Which of 10 crystals of three elements has a mean nearest-neighbour distance of 2.131 Å, within 0.010 Å? The mean nearest-neighbour distance is calculated for one candidate at a time, with PET-OMAD-S in UPET.

The candidates and their known mean atomic mass are as follows.

```
candidate	mean atomic mass (u)
Sc3InO (Pm-3m)	53.1
Zr3HfO8 (Pmmm)	48.3
HfTaC2 (P4/nmm)	95.9
Hg3SeS2 (P3m1)	124.1
RbCuS2 (Cmcm)	53.3
Li4Cl3F (Pm-3m)	19.1
ZnAl2Se4 (I-4)	62.2
TiGa5Co (P4/mmm)	65.1
CsAsBr4 (Cmmm)	87.9
NbVN2 (P-62m)	43.0
```

For crystals of three elements, earlier results indicate that a higher mean atomic mass mostly goes with a larger mean nearest-neighbour distance, and the choice of candidates is guided by this.

For Zr3HfO8, taken first, the result is 2.183 Å. The result exceeds the target. The next candidate therefore has a lower mean atomic mass: NbVN2 (43.0 u), which gives 2.128 Å. The result falls within the tolerance, and the search among the crystals stops here after two runs.